## Target maximum zone-centre phonon frequency without LO shift among crystals that contain antimony

Using MACE-MPA-0 in MACE, we look through 12 crystals that contain antimony one by one for a maximum zone-centre phonon frequency without LO shift of 703 cm⁻¹, within 20 cm⁻¹.

The mean nearest-neighbour distance of each candidate is already known from earlier calculations and is listed below.

| candidate | mean nearest-neighbour distance (Å) |
|---|---|
| AlGa2SbAs2 (I-4m2) | 2.521 |
| Mn2SbAsO6 (R3m) | 1.942 |
| Al2GaBSb4 (Pmm2) | 2.558 |
| LaIn2SbO6 (R32) | 2.193 |
| AuPd2SnSb (P3m1) | 2.730 |
| Al4SbAs3 (Cm) | 2.498 |
| HgSb3 (Cu3Au type) | 3.363 |
| Cu3SbS4 (P-43m) | 2.328 |
| Al6SbN5 (Cm) | 1.940 |
| InAlSb2 (R3m) | 2.725 |
| Al4InSb5 (R3m) | 2.698 |
| Sb4Te5Se (Cm) | 2.995 |

In earlier work on crystals that contain antimony, the maximum zone-centre phonon frequency without LO shift has generally been lower where the mean nearest-neighbour distance is larger, so we pick candidates with that in mind. The first candidate is Sb4Te5Se, and its maximum zone-centre phonon frequency without LO shift comes out as 174 cm⁻¹. The result is too low. Choosing a smaller mean nearest-neighbour distance, we take Mn2SbAsO6, whose mean nearest-neighbour distance is 1.942 Å, and get 604 cm⁻¹. Since the value is too low, a crystal with a smaller mean nearest-neighbour distance comes next. That is Al6SbN5, at 1.940 Å, and it yields 740 cm⁻¹. Outcome: no match. The mean nearest-neighbour distance being sought should lie between 1.940 Å and 1.942 Å, judging by the results and the rule behind the search, yet no untried candidate has a mean nearest-neighbour distance in that interval. The best we managed was 740 cm⁻¹, for Al6SbN5.